The strain along [001] under uniaxial stress at which the mean nearest-neighbour distance of VCrS4 (Cmmm) reaches 2.3040 Å within 0.0005 Å is sought. It is determined by SevenNet-l3i5 calculations with SevenNet 0.13.0. Calculations can be carried out only at 0, +1, +2 and +3 %.

A first run is made at +1 %, giving 2.2984 Å.

It is known that stretching a crystal usually moves its atoms apart. With the current value too low, +3 % was therefore chosen next, and 2.3043 Å was obtained.

This result lies within the tolerance of the target value, so no further runs were made.